At which pressure does the mean nearest-neighbour distance of YSn3 (Fm-3m) come to 3.242 Å, within 0.002 Å? To answer this, PBEsol calculations are run in the unnamed plane-wave code at several settings. Only the settings 0, 1, 2 and 3 GPa can be computed.

A first run is made at 3 GPa. It gives 3.209 Å. A result that is too low can be corrected with a known relation, namely that pressure usually brings the atoms closer together. Following it, the search continues at 2 GPa, which gives 3.225 Å.

A linear estimate from the last two results places the target near 0.9 GPa. The next run is therefore at 1 GPa, the closest setting available, and it gives 3.241 Å. The search is complete after three runs, because this value is within the tolerance.